The target is a mean nearest-neighbour distance of 2.70 Å (within 0.01 Å) for NaAlSi (P4/nmm). Calculations with PBEsol in VASP 6.6.1 locate the required pressure. Within this study, simulations are restricted to 0, 2, 4 and 6 GPa.

A first calculation at 0 GPa returns 2.74 Å. Because pressure usually brings the atoms closer together, a result that is too high points to 4 GPa as the next setting. This run gives 2.67 Å. From a straight line through the two latest results, the target lies near 2.3 GPa. We use 2 GPa, the closest setting, and obtain 2.70 Å. Since this matches the target of 2.70 Å within the tolerance, no further runs are needed.